At which biaxial strain in the (0001) plane does the volume per atom of GaBP2 (P3m1) come to 15.39 Å³, to within 0.05 Å³? Calculations with PBEsol in Quantum ESPRESSO are used to answer this. Calculations are available only at the following settings: -2, -1, 0, +1 and +2 %.

A first calculation at -1 % returns 15.28 Å³. So far the result is too low. It is known that stretching a crystal usually gives it more volume. The search therefore moves to +1 %, which yields 15.82 Å³. Since the target falls between the values obtained at -1 % and +1 %, an intermediate setting, 0 %, is tried next. The result is 15.55 Å³. The target of 15.39 Å³ is not reached within the tolerance at any available setting. It falls between the values obtained at -1 % and 0 %, which are neighbours in the list of settings. The setting -1 % gives the nearest value, 15.28 Å³, and linear interpolation suggests about -0.6 % for the target.

A complete list of the runs, arranged in the order in which they were made, is given in the table below.

| strain (%) | volume per atom (Å³) |
|---|---|
| -1 | 15.28 |
| 1 | 15.82 |
| 0 | 15.55 |